### Step by step: setting the band gap of In8Se5S3 (single layer) with the share of In replaced by Ga

At which share of In replaced by Ga does the band gap of In8Se5S3 (single layer) reach 1.59 eV? We allow a tolerance of 0.02 eV and find the answer with PBE calculations in VASP 6.6.1. The settings available to us are limited to 0, 25, 50, 87.5 and 100 %, so the search has to stay within these values.

As a starting point we choose 100 %, and the calculation gives 1.93 eV. With 87.5 %, the next run gives 1.76 eV. We chose this setting because the first run, made at one end of the range, gave a value that was too high, which leaves only the settings on one side. The value moved toward the target without reaching it. The next run goes further, to 50 %, and gives 1.58 eV. That result lies within the tolerance, and we can stop here. The search took three runs.

The table below lists every run described above, in the order in which it was made.

| share replaced (%) | band gap (eV) |
|---|---|
| 100 | 1.93 |
| 87.5 | 1.76 |
| 50 | 1.58 |